We look for the biaxial strain in the (0001) plane at which ScInN2 (R-3m) has a volume per atom of 12.233 Å³, within 0.030 Å³, using PBEsol calculations in VASP. Calculations are available only at the following settings: -1, 0, +1 and +2 %.

We start at 0 % and obtain 11.877 Å³.

The value so far is too low. Since stretching a crystal usually gives it more volume, the next run moves to +2 %, which gives 12.225 Å³.

The search is complete, since the result now meets the target of 12.233 Å³ within the tolerance. It used two runs.